Among 10 films with (001) faces, we look for one with an ionisation energy of 6.852 eV, within 0.100 eV. The ionisation energy is calculated for one candidate at a time with PBE in SIESTA. The atomic positions and cell shapes come from an earlier relaxation with PBEsol, a different method from the one used for the values themselves.

Earlier calculations already provide the band gap of each candidate, as listed below.

\begin{tabular}{lrrr}
\hline
candidate & crystal structure & film & band gap (eV) \\
\hline
ScTaO4(001) & C2/m & 13.0 Å & 3.5 \\
Sc3Ga2N5(001) & C2/m & 19.7 Å & 1.1 \\
BaLa2ZrO6(001) & P2\_1/c & 9.0 Å & 2.8 \\
AgO(001) & I4\_1/a & 11.5 Å & 0.3 \\
ZrO2(001) & P2\_1/c & 10.4 Å & 3.5 \\
Sc2InN3(001) & – & 10 Å, Sc at the surface & 0.7 \\
Ca3AsN(001) & Pnma & 13.3 Å & 0.9 \\
Na2Li3Br5(001) & – & 14 Å, Na at the surface & 5.2 \\
SiO2(001) & rutile & 6.7 Å & 2.2 \\
KAgSiO3(001) & C2/c & 7.5 Å & 2.4 \\
\hline
\end{tabular}

In earlier results for films with (001) faces, the band gap and the ionisation energy have mostly risen together, so that a larger band gap meant a higher ionisation energy. The search follows this trend.

We start with Sc2InN3(001). Its ionisation energy is 3.369 eV.

This is too low, so the next candidate should have a larger band gap: ZrO2(001), with 3.5 eV. It gives 6.842 eV.

This result is within the tolerance, and so this crystal is the answer to the search.